TiCo6SiGe5 (P-6m2): finding the strain along [0001] under uniaxial stress that gives the wanted density

Here we look for a strain along [0001] under uniaxial stress that brings the density of TiCo6SiGe5 (P-6m2) to 7.99 g/cm³. The tolerance is 0.01 g/cm³. The runs use SevenNet-l3i5 in SevenNet. The calculations can be done at -2, -1, 0, +1 and +2 %. No other settings are available.

At 0 %, the first run gives 7.93 g/cm³.

The last value was too low. Since stretching a crystal usually lowers its density, the right move is toward -2 %. The result there is 7.99 g/cm³. This is close enough to the target of 7.99 g/cm³, and we stop after two runs.